Step by step: reaching a chosen band gap in SnSeS (P3m1) by changing the number of layers

Using LDA in FLEUR MaX-R8.1, we calculate the band gap of SnSeS (P3m1) at several settings of the number of layers, looking for the one that gives 0.557 eV within 0.010 eV. The geometry of each crystal comes from an earlier relaxation with PBE+D3(BJ), a separate method. Runs are available at 1, 2, 3 and 4 layers and at no other settings.

Our starting point is 2 layers, which gives 0.644 eV.

That is too high. With one run we cannot yet tell which way to go, so we try 4 layers next and get 0.498 eV.

The runs at 2 layers and 4 layers fall on either side of the target. We therefore try 3 layers, which lies between them, and get 0.551 eV.

This lies within the tolerance, so we are done.